Which of 11 crystals that contain caesium has a minimum direct gap of 9.073 eV, within 0.200 eV? To find out, the minimum direct gap is calculated with HSE06 in Quantum ESPRESSO 7.5, one candidate at a time. Before these calculations, the crystal structures had been relaxed with a different method, r2SCAN. What is known beforehand is the mean atomic mass of each crystal, listed in the table below.

```
candidate,mean atomic mass (u)
CsMgI3 (P6_3/mmc),107.6
CsCaF3 (cubic perovskite),46.0
CsCaBr3 (cubic perovskite),82.5
CsClO3 (R3m),43.3
CsRbNaYCl6 (F-43m),54.3
CsAu (CsCl type),164.9
CsCl (rock salt),84.2
CsMgF3 (cubic perovskite),42.8
CsCN (Amm2),53.0
CsF (rock salt),76.0
CsRb2ScF6 (I4/m),46.3
```

Past results for crystals that contain caesium suggest that a higher mean atomic mass mostly comes with a smaller minimum direct gap. The search leans on that tendency when picking candidates.

The search starts with CsAu, which gives 1.930 eV. That is too low, so the next candidate should have a lower mean atomic mass: CsClO3, with 43.3 u. It gives 7.094 eV. The value lies below the target. A lower mean atomic mass is needed, and CsMgF3, with 42.8 u, gives 8.976 eV. With that, the target of 9.073 eV is met within the tolerance, and the search has found its crystal after three runs.